## Search over pressure for a prescribed lattice parameter b in SiGeC (Ima2)

The aim is to find the pressure at which the lattice parameter b of SiGeC (Ima2) equals 5.155 Å to within 0.010 Å. Calculations were performed with r2SCAN in VASP. Within this data set, the setting takes the values 0, 3, 6 and 9 GPa only.

Starting at 0 GPa, the calculation gives 5.325 Å. The value obtained so far is too high, and pressure usually shortens the lattice parameters. The search therefore moved to 6 GPa, where the result is 5.153 Å. This is within the tolerance, and the search ends after two runs. The setting that would give exactly 5.155 Å, interpolated between the runs, is about 5.93 GPa.